Calculations with PET-OMat-S in UPET were made for one candidate after another, to find among 10 crystals that contain silver one with a maximum zone-centre phonon frequency without LO shift of 354.00 cm⁻¹ within 8.00 cm⁻¹. Values of the mean nearest-neighbour distance, taken from earlier calculations, were available for all candidates and are listed below.

```
candidate     structure  mean nearest-neighbour distance (Å)
CdAgAuSiSe4         I-4                               2.4579
Ni3Cu2AgBi2        Pmm2                               2.6195
AlAgHg2S4         I-42m                               2.3982
CoAg3        Cu3Au type                               2.8520
CaAlAgAs2          Pmmm                               2.7277
AgPd3Sn             R3m                               2.7710
Al3Co2Ag           P2/m                               2.4755
NiAgAsBr            R3m                               2.5224
NiAg3              Pmm2                               2.7849
Ag5Pd3           I4/mmm                               2.8619
```

Among crystals that contain silver, a larger mean nearest-neighbour distance had mostly gone with a lower maximum zone-centre phonon frequency without LO shift in earlier results, and the candidates were chosen accordingly. The first candidate was CdAgAuSiSe4, with a maximum zone-centre phonon frequency without LO shift of 374.99 cm⁻¹. Since the value was above the target, the search moved to a larger mean nearest-neighbour distance with NiAgAsBr, at 2.5224 Å, which gave 217.92 cm⁻¹. A linear estimate from the last two results placed the target near a mean nearest-neighbour distance of 2.4665 Å. The closest remaining candidate was Al3Co2Ag, at 2.4755 Å, which gave 350.94 cm⁻¹. This crystal met the tolerance, and the search stopped after three runs.